Which of the sheets that contain chlorine meets a target ionisation energy

This search uses rSCAN in GPAW 26.7.0 to calculate the ionisation energy of 11 sheets that contain chlorine, one at a time, until one comes to 5.569 eV within 0.100 eV. Before these calculations, the crystal structures were relaxed with PBEsol. Each candidate's band gap is available from earlier work, summarised here:

| candidate | band gap (eV) |
|---|---|
| CaZnCl4 | 4.9 |
| CoClO | 0.7 |
| InCl | 3.0 |
| MnCdBr2Cl2 | 2.8 |
| InCl3 | 4.6 |
| In4BrCl3 | 2.8 |
| MnCdCl4 | 3.0 |
| CaHgCl4 | 3.3 |
| In4Br3Cl | 2.4 |
| BiCl3 | 3.8 |
| YCl3 | 5.6 |

Among sheets that contain chlorine, a larger band gap has mostly gone with a higher ionisation energy in earlier results. That is used here to pick candidates. The search opens with In4Br3Cl, and the result is 4.989 eV. Below target. Next is InCl, chosen for its larger band gap (3.0 eV), and it gives 5.513 eV. This crystal fits the target, and the search ends here.